## Which of the crystals that contain indium has the wanted effective hole mass

The aim is to find, among 12 crystals that contain indium, one with an effective hole mass of 0.19 mₑ (tolerance 0.02 mₑ). Each candidate is calculated in turn with PBEsol in VASP 6.6.1. The minimum direct gap of each candidate is known from earlier calculations:

| candidate | structure | minimum direct gap (eV) |
|---|---|---|
| Al2GaIn2P5 | Cm | 1.61 |
| AlGa2In3P6 | C222 | 1.16 |
| GaIn3P4 | P-4m2 | 0.70 |
| InAlN2 | Pm | 1.80 |
| InF | rock salt | 0.66 |
| Sc5InN6 | Cm | 1.79 |
| In3AsO6 | R3 | 2.18 |
| YSc2AlInN5 | Imm2 | 0.85 |
| Ga2In3AsP4 | Imm2 | 0.52 |
| InBr | Cmcm | 0.95 |
| LuScInN3 | Imm2 | 1.46 |
| YSc3AlInN6 | Pmm2 | 0.74 |

Among crystals that contain indium, a larger minimum direct gap has mostly gone with a larger effective hole mass in earlier results, so the search uses that.

I started with Sc5InN6. Result: 0.42 mₑ. The result is too high. LuScInN3, whose minimum direct gap is 1.46 eV and so smaller, gives 0.60 mₑ. The result for LuScInN3 moved away from the target, against the rule of thumb, so minimum direct gap is not the only factor. Since the value is too high, a smaller minimum direct gap is needed. AlGa2In3P6, with 1.16 eV, gives 0.19 mₑ. This crystal meets the target within the tolerance. Total: three runs.